This search goes through 15 crystals that contain cadmium, calculating one volume per atom at a time with PBE+D3(BJ) in GPAW, until one comes within 0.8 Å³ of 32.7 Å³.

Before the search begins, the mean atomic mass is known for every candidate. The table lists these values.

| candidate | mean atomic mass (u) |
|---|---|
| ZnCdO2 (Cmmm) | 52 |
| CdHgI2Br2 (P-4m2) | 121 |
| CdCl2 (Ibam) | 61 |
| ZnCd2SnO4 (Amm2) | 59 |
| CdSnAs2 (R3m) | 95 |
| Cd4SeS3 (P3m1) | 78 |
| Cd2AsI (P3m1) | 107 |
| CdBr2 (R-3m) | 91 |
| Ca2CdSnH8 (P4mm) | 27 |
| Zn2CdTe3 (P6_3mc) | 104 |
| Cd4SiSnO8 (F-43m) | 52 |
| TiCdCl6 (C2) | 47 |
| ZnCd3Se4 (P-43m) | 90 |
| CaMgCd2Cl8 (P2/m) | 48 |
| ZnCdSeS (P3m1) | 72 |

Among crystals that contain cadmium, earlier results suggest that the volume per atom is mostly larger when the mean atomic mass is higher. The search makes use of this trend.

For CdSnAs2, the first candidate, the calculated volume per atom is 28.3 Å³.

The value lies below the target. We therefore choose a crystal with a higher mean atomic mass, namely Cd2AsI (107 u), which gives 33.0 Å³.

This result meets the tolerance, so this crystal is the one we wanted.